MoN (NiAs type): the strain along [11-20] under uniaxial stress required for a given Fermi velocity

What strain along [11-20] under uniaxial stress brings the Fermi velocity of MoN (NiAs type) to 6.846 ×10⁵ m/s, within 0.010 ×10⁵ m/s? This was settled by calculations with vdW-DF-cx, using SIESTA. Structural relaxation had been carried out beforehand with PBEsol. Calculations are restricted to the settings 0, +1, +2 and +3 %, and no others can be run.

At 0 %, the first run gave 6.958 ×10⁵ m/s.

Since the first run already used an extreme setting and its value came out too high, the search could only continue in one direction. The next run was made at +2 %, which gave 6.844 ×10⁵ m/s.

This lies within the tolerance, and the search was stopped after two runs.